The aim is the biaxial strain in the (0001) plane that brings the minimum direct gap of CdS (wurtzite) to 1.498 eV within 0.009 eV. The calculations use r2SCAN in VASP. Calculations are available only at 0, +1.5, +3 and +4.5 %.

Starting at 0 %, we obtain 1.619 eV.

At the extreme setting the first result was too high, which leaves settings on one side only. The next run, at +1.5 %, gave 1.577 eV.

The linear estimate from the last two runs places the target near +4.3 %. We run at +4.5 %, the closest available setting, and obtain 1.438 eV.

A straight line through the two most recent points meets the target near +3.2 %. The run at +3 %, the nearest possible setting, yields 1.502 eV.

The result meets the target of 1.498 eV within the tolerance, ending the search after four runs.